# Screening crystals of space group I-42d for a given melting point

The goal is a crystal with a melting point of 1129.2 K. A deviation of up to 20.0 K is accepted. There are 10 crystals of space group I-42d to choose from. We calculate them one by one with PBEsol in Quantum ESPRESSO. A machine-learned potential gave a first melting point, which was then corrected to PBEsol.

The following table lists the formation energy of the candidates. All values come from earlier calculations.

```
candidate,formation energy (eV/atom)
CdGeAs2,-0.050
CdSnAs2,-0.087
ZnSiAs2,-0.165
GaCuSe2,-0.455
CuInS2,-0.520
GaCuS2,-0.621
CdGeP2,-0.094
GaAgTe2,-0.212
ZnGeP2,-0.211
ZnSnAs2,-0.147
```

The choice follows a trend seen in earlier results for crystals of space group I-42d. Those with a higher formation energy mostly have a lower melting point.

1. CdSnAs2 is calculated first. It gives 611.5 K.
2. Since the result is too low, CuInS2 comes next. Its formation energy of -0.520 eV/atom is lower. The calculation gives 1130.6 K.

This meets the target of 1129.2 K, so the search ends here.